Crystals of space group P4/nmm: crystal with a given minimum optical phonon frequency

Task: among 11 crystals of space group P4/nmm, find one with a minimum optical phonon frequency of 138.3 cm⁻¹ (tolerance 4.0 cm⁻¹). Method: PET-MAD-S 1.6, in UPET, one candidate per run. Volume per atom of the candidates, from earlier calculations:

```
candidate  volume per atom (Å³)
LiFeP                     13.16
VPdGe                     14.74
ThCu2Ge2                  17.48
NaCuS                     16.55
LiZrPb2                   22.65
NbAlC                     12.79
CaPdBN                    13.43
BaGaGeF                   22.26
LaCuSO                    16.75
PdMoGe                    15.67
NbCrN                     11.18
```

Among crystals of space group P4/nmm, a larger volume per atom has mostly gone with a lower minimum optical phonon frequency in earlier results. The choice of candidate follows this trend.

Starting with BaGaGeF, the minimum optical phonon frequency comes out as 54.3 cm⁻¹. The result falls short of the target. Next: ThCu2Ge2, whose volume per atom is smaller (17.48 Å³). Result: 25.6 cm⁻¹. With ThCu2Ge2, the result moved away from the target. The rule of thumb fails here, so volume per atom is not the only factor. The search continues. Since the last result is too low, the next candidate has a smaller volume per atom: NbCrN, at 11.18 Å³, giving 139.8 cm⁻¹. This crystal is the one sought, and the search ends.